The task is to find, among 11 point defects in crystals that contain caesium, one with a maximum gap near the Fermi level of 0.9 eV to within 0.1 eV. Candidates are calculated one by one with PBEsol in GPAW 26.7.0.

The following table gives, for each candidate, the change in volume per atom as found in earlier calculations.

```json
[
  {"candidate": "Cs2IBr", "crystal structure": "I4/mmm", "defect": "Se-doped, −0.8% biaxial strain in the (001) plane, cell of 32 atoms", "change in volume (%)": 0.4},
  {"candidate": "Cs3RbF4", "crystal structure": "Pm-3m", "defect": "Ba-doped, cell of 32 atoms", "change in volume (%)": 3.5},
  {"candidate": "CsLaS2", "crystal structure": "R-3m", "defect": "As-doped, cell of 28 atoms", "change in volume (%)": 1.0},
  {"candidate": "Cs2SnI6", "crystal structure": "Fm-3m", "defect": "Ga-doped, cell of 36 atoms", "change in volume (%)": -1.9},
  {"candidate": "CsRbIBr", "crystal structure": "P4/mmm", "defect": "25% Te", "change in volume (%)": -0.2},
  {"candidate": "CsRbPtI6", "crystal structure": "F-43m", "defect": "Ba-doped, cell of 36 atoms", "change in volume (%)": -2.4},
  {"candidate": "CsRbAgSbCl6", "crystal structure": "F-43m", "defect": "As-doped, cell of 40 atoms", "change in volume (%)": -1.8},
  {"candidate": "Cs3Sb2Cl9", "crystal structure": "P321", "defect": "As-doped, cell of 28 atoms", "change in volume (%)": -2.3},
  {"candidate": "Cs6ZnSnS6", "crystal structure": "Cm", "defect": "Cl-doped, cell of 28 atoms", "change in volume (%)": 0.7},
  {"candidate": "Cs2NaAlCl6", "crystal structure": "Fm-3m", "defect": "Ag-doped, cell of 40 atoms", "change in volume (%)": -0.9},
  {"candidate": "Cs6BrCl5", "crystal structure": "Cmmm", "defect": "10% Se", "change in volume (%)": 1.3}
]
```

The choice is guided by earlier results for point defects in crystals that contain caesium, in which a larger change in volume per atom is mostly accompanied by a larger maximum gap near the Fermi level. The first calculation, for Cs6BrCl5 with 10% Se, yields 3.8 eV. The result exceeds the target. The next candidate is therefore Ba-doped CsRbPtI6, whose change in volume per atom is smaller at -2.4 %, and it yields 0.3 eV. A straight line through the last two results puts the target at a change in volume per atom of about -1.8 %. Of the candidates left, As-doped CsRbAgSbCl6 comes nearest (-1.8 %), and it gives 0.9 eV. As the value meets the target of 0.9 eV within the tolerance, the search ends with this crystal.